### The formation energy of crystals of space group P4/mmm and a search for a target value

The task: among 10 crystals of space group P4/mmm, find one whose formation energy is -2.162 eV/atom, within 0.100 eV/atom. We run PBEsol in Quantum ESPRESSO for one crystal at a time. First, the mean nearest-neighbour distance of every candidate. Earlier calculations give these values:

```
candidate  mean nearest-neighbour distance (Å)
La2GePbO6                                2.155
Ba2TaRuO6                                2.148
GaTlAs2                                  2.875
Cs2NbSbO6                                2.214
Sc2InN3                                  2.233
Ni6PdPt                                  2.540
Ti2AuPt                                  2.764
Zr2FePbO6                                2.202
BaHf3O6                                  2.175
ZnCdSn2O4                                2.375
```

Earlier results give us a rule of thumb for crystals of space group P4/mmm. When the mean nearest-neighbour distance is larger, the formation energy is mostly higher too. This guides which candidate we try.

First up is Ba2TaRuO6, with a formation energy of -2.535 eV/atom. Too low. The next candidate should have a larger mean nearest-neighbour distance. We choose Sc2InN3, whose mean nearest-neighbour distance is 2.233 Å, and get -1.312 eV/atom. Using a straight line through the last two results, we aim for a mean nearest-neighbour distance near 2.174 Å. The best match left is BaHf3O6, at 2.175 Å. It gives -2.780 eV/atom. A linear estimate through the last two points gives a mean nearest-neighbour distance of about 2.199 Å. Among the remaining crystals, Zr2FePbO6 is nearest (2.202 Å). We get -2.099 eV/atom. That is close enough to -2.162 eV/atom. This crystal is the one we wanted.